### A target maximum zone-centre phonon frequency without LO shift among crystals of three elements

We search 11 crystals of three elements for a maximum zone-centre phonon frequency without LO shift of 762.91 cm⁻¹, within 20.00 cm⁻¹, calculating one candidate after another with SevenNet-0+D3(BJ) as implemented in SevenNet 0.13.0. The bulk modulus of every candidate is already known from earlier calculations. The table below collects these values.

```
candidate        bulk modulus (GPa)
Al3Ga4As7 (P1)                   68
ZrHfI8 (P2)                      12
Ca2NF (P-3m1)                    68
ScAlO3 (C2/m)                   150
Sc4AlN5 (C2/m)                  230
Zr2N2O (I4/mmm)                 132
Sc6GaN7 (Immm)                  214
AlInO3 (C2/m)                   145
In2BiAs (P-4m2)                  42
BaSeS (Cc)                       33
TiSiO4 (F-43m)                  119
```

Earlier work on crystals of three elements suggests a helpful rule for them: where the bulk modulus is higher, the maximum zone-centre phonon frequency without LO shift is mostly higher as well. This guides the choice.

The first candidate is BaSeS, with a maximum zone-centre phonon frequency without LO shift of 299.73 cm⁻¹. Since the result is below the target, the next candidate should have a higher bulk modulus. We pick ScAlO3 (150 GPa), which gives 758.21 cm⁻¹. That makes it the crystal the search was after, and it ends after two runs.